Adjusting the pressure to set the volume per atom of KTaO3 (cubic perovskite)

Calculations at the PBEsol level in VASP 6.6.1 were used to locate the pressure at which KTaO3 (cubic perovskite) attains a volume per atom of 11.92 Å³, to within 0.05 Å³. Runs can be carried out only at 0, 5, 10, 15 and 20 GPa, with no intermediate settings.

At 0 GPa, the initial run returns 12.71 Å³. So far the value is too high. It is known that pressure lowers the volume per atom, and the search therefore continues with 10 GPa, for which we obtain 12.15 Å³. The linear estimate based on the last two runs is about 14.1 GPa, and the closest setting that can be used, 15 GPa, gives 11.92 Å³. This value is within the tolerance, so the search ends after three runs.

For completeness, every run discussed in this section is collected in the following table in chronological order.

| pressure (GPa) | volume per atom (Å³) |
|---|---|
| 0 | 12.71 |
| 10 | 12.15 |
| 15 | 11.92 |